## Finding the biaxial strain in the (11-20) plane that gives NbN (WC type) a set mean nearest-neighbour distance

At which biaxial strain in the (11-20) plane does NbN (WC type) reach a mean nearest-neighbour distance of 2.2358 Å, within 0.0010 Å? SevenNet-l3i5 calculations in SevenNet 0.13.0 answer this. The search is restricted to the settings -0.75, 0, +0.75 and +1.5 %.

The run at 0 % comes out at 2.2476 Å. The value is too high. Since stretching a crystal usually moves its atoms apart, the next setting is -0.75 %, which gives 2.2363 Å. The result is close enough to 2.2358 Å, so the search is complete after two runs.